The task is to find, among 11 films with (10-10) faces, a crystal with an electron affinity of 1.43 eV, within 0.10 eV. Candidates are calculated one after another with HSE06@PBE in GPAW. The geometries entering these calculations come from an earlier relaxation with PBE. Earlier calculations give the band gap for each candidate, as shown below.

```
candidate        crystal structure                    film  band gap (eV)
LiMgP(10-10)                 P-62m                   5.7 Å          1.038
MgTe(10-10)               wurtzite                   4.0 Å          3.599
Zn3Te2S(10-10)                   –  11 Å, S at the surface          2.058
GaAs(10-10)               wurtzite                  10.6 Å          1.419
Na2LiF3(10-10)               P-3m1                   8.2 Å          7.253
CdSe(10-10)               wurtzite                   3.8 Å          2.472
CsCdBr3(10-10)            P6_3/mmc                  20.5 Å          4.060
Mg3Te2Se(10-10)             P6_3mc                   3.9 Å          3.404
ZnS(10-10)                  P6_3mc                  13.3 Å          2.979
NaS(10-10)                   P-62m                   4.4 Å          2.254
GeC(10-10)                wurtzite        14.1 Å, H-capped          3.397
```

For films with (10-10) faces, earlier results indicate that a larger band gap mostly goes with a smaller electron affinity, and the choice of candidates is guided by this.

Starting with NaS(10-10), the electron affinity is found to be 1.94 eV.

The result exceeds the target. The next candidate therefore has a larger band gap: GeC(10-10) (3.397 eV), which gives 1.45 eV.

The result falls within the tolerance, and the search among the crystals stops here after two runs.